Finding a target linear thermal expansion coefficient at 300 K among crystals of space group P3m1 that contain carbon

The question is which of 9 crystals of space group P3m1 that contain carbon has a linear thermal expansion coefficient at 300 K of 2.83 ×10⁻⁶/K, within 0.04 ×10⁻⁶/K. We calculate the linear thermal expansion coefficient at 300 K one candidate at a time with PBEsol in VASP.

Earlier calculations give the following bulk modulus for each candidate.

```
candidate  bulk modulus (GPa)
ZrSiC2                 164.74
Si3C                   108.23
TiSi3C4                204.16
Si5C                   102.21
MoSi3C4                221.02
CsRbPdC2                33.77
WSi3C4                 229.87
HfSiC2                 175.44
TaSiC2                 207.94
```

Earlier results for crystals of space group P3m1 that contain carbon show that a higher bulk modulus mostly goes with a smaller linear thermal expansion coefficient at 300 K. We use that to guide the choice. We start with WSi3C4. Its linear thermal expansion coefficient at 300 K is 1.91 ×10⁻⁶/K. Since the value is too low, we try MoSi3C4, which has a lower bulk modulus of 221.02 GPa. Result: 2.02 ×10⁻⁶/K. We fell short, so the next pick has a lower bulk modulus. That is TaSiC2, with 207.94 GPa, giving 2.24 ×10⁻⁶/K. A linear estimate from the last two points lands at about 172.86 GPa for bulk modulus. The closest remaining candidate is HfSiC2 (175.44 GPa), which gives 2.83 ×10⁻⁶/K. This is the crystal we were looking for, so the search stops after four runs.